Among 11 crystals that contain titanium, a crystal with a volume per atom of 9.778 Å³, within 0.300 Å³, is sought. Calculations with PBEsol in the unnamed plane-wave code are carried out for one candidate after another. Below, the mean atomic mass, already known for every candidate, is listed.

```
candidate   structure  mean atomic mass (u)
SrSc2TiO6      P4/mmm                 32.14
Ti2TaAl5       P4/mmm                 51.45
TiO         NiAs type                 31.93
Ti3CrAlN5          Cm                 29.26
TiGeO4         Pmn2_1                 30.75
Zr3TiN4          Cmmm                 47.20
TiTa3C4        I4/mmm                 79.85
ZrTi            P-3m1                 69.55
TiTa2NbCo8        R3m                 81.18
TiVSi4           C2/m                 35.19
Hf2Ti2NbC5       Imm2                 60.57
```

Earlier results for crystals that contain titanium show that those with a higher mean atomic mass mostly have a larger volume per atom. This was used to guide the choice of candidates. Ti2TaAl5 is calculated first. A volume per atom of 15.754 Å³ is obtained. Since the value is too high, a candidate with a lower mean atomic mass is chosen. Ti3CrAlN5 (29.26 u) gives 8.896 Å³. A straight line through the last two results puts the target at a mean atomic mass of about 32.11 u. Of the remaining candidates, SrSc2TiO6 comes closest with 32.14 u, and it gives 12.332 Å³. The last value lies above the target. Moving to a lower mean atomic mass, TiGeO4 (30.75 u) is calculated, and 9.891 Å³ is obtained. The target of 9.778 Å³ is matched within the tolerance by this crystal, and the search was closed after four runs.